The target is a mean nearest-neighbour distance of 2.594 Å, within 0.010 Å. There are 17 crystals that contain palladium to choose from. Candidates are calculated one by one, using PET-OMat-S in UPET. The table below shows the known mean atomic mass of each candidate.

```
candidate           mean atomic mass (u)
Pd8Si3Ge (Pm)                      84.02
TiPdSi2 (Pmmm)                     52.61
BaPdS3 (P6_3/mmc)                  67.99
Fe2Ni2PdPt3 (Pmm2)                115.09
Na2PdGeO4 (P-3m1)                  36.13
Co4Pd (I4/mmm)                     68.43
Fe2Ni2Pd3Pt (Amm2)                 92.93
Au7Pd (Fm-3m)                     185.65
In3NiPd (P3m1)                    101.91
InPd (WC type)                    110.62
VPd3Pt2Si3 (Pm)                    93.85
SrZrPd2P2 (R3m)                    75.61
LiPdPt3 (P2_1/m)                  139.72
AlFeCo3Pd3 (P-4m2)                 72.36
Fe3NiPdPt (Pmm2)                   87.95
Zr3Cu4Pd (Im-3m)                   79.28
AlPd (P2_13)                       66.70
```

The choice is guided by earlier results. In crystals that contain palladium, the mean atomic mass and the mean nearest-neighbour distance mostly rise together. A higher mean atomic mass points to a larger mean nearest-neighbour distance.

Start with In3NiPd. The calculation gives 2.718 Å.

That is too high. So the next crystal should have a lower mean atomic mass. The choice is SrZrPd2P2, with a mean atomic mass of 75.61 u. It gives 2.612 Å.

Draw a straight line through the last two results. It reaches the target near a mean atomic mass of 71.14 u. The closest remaining candidate is AlFeCo3Pd3, with 72.36 u. Its result is 2.599 Å.

The value lies within the tolerance. The crystal we wanted has been found.